At which biaxial strain in the (111) plane does the mean nearest-neighbour distance of CaMgGe (half-Heusler) come to 2.85 Å, within 0.01 Å? We answer this with calculations using PBE+D3 in SIESTA. Runs are possible only at -3, -2, -1 and 0 %, and the search therefore stays within this set.

Starting at -2 %, we find 2.87 Å. The current value is too high. Since stretching a crystal usually moves its atoms apart, the search moves to -3 %, which gives 2.85 Å. That meets the tolerance, so no further run is needed.